This report tracks a search among 8 crystals that contain niobium for a maximum zone-centre phonon frequency without LO shift of 760.3 cm⁻¹ within 20.0 cm⁻¹, using PBEsol in the unnamed plane-wave code, one candidate per run. Known mean nearest-neighbour distance of the candidates, from earlier calculations:

| candidate | structure | mean nearest-neighbour distance (Å) |
|---|---|---|
| Nb2VRe | P2/m | 2.695 |
| TaNbAl2O8 | Cm | 1.863 |
| TaNbC2 | Pmma | 2.221 |
| NbVMo2 | P4/mmm | 2.703 |
| Ca2Nb2O7 | C2/m | 1.934 |
| NbAlRhW | P4mm | 2.673 |
| MgNb2S4 | Pnnm | 2.466 |
| Zr2NbSi2 | P4/mbm | 2.578 |

In earlier results for crystals that contain niobium, the maximum zone-centre phonon frequency without LO shift is mostly lower where the mean nearest-neighbour distance is larger. This is used to pick candidates.

Ca2Nb2O7 comes first and gives 865.5 cm⁻¹.

The result is above the target, so the next candidate has a larger mean nearest-neighbour distance. MgNb2S4, at 2.466 Å, gives 434.5 cm⁻¹.

The value falls short, so we choose a smaller mean nearest-neighbour distance. TaNbC2, with 2.221 Å, gives 749.4 cm⁻¹.

With the target, 760.3 cm⁻¹, met, this is the crystal sought. The search ends after three runs.